Tuning the mean nearest-neighbour distance of CsKHCl (P4mm) by strain along [001] under uniaxial stress

Calculations with PBEsol, performed in Quantum ESPRESSO, are used to determine the strain along [001] under uniaxial stress at which CsKHCl (P4mm) attains a mean nearest-neighbour distance of 2.8714 Å, within 0.0006 Å. Calculations can be carried out only at the following settings: -1.2, 0, +1.2 and +2.4 %.

Starting at +1.2 %, the calculation gives 2.8742 Å. The result exceeds the target, but one run does not indicate the direction of change. A second run at 0 % gives 2.8778 Å.

A linear estimate from the last two runs places the target near +2.1 %. The closest available setting is +2.4 %, which gives 2.8714 Å. This satisfies the tolerance. In total the search comprised three runs.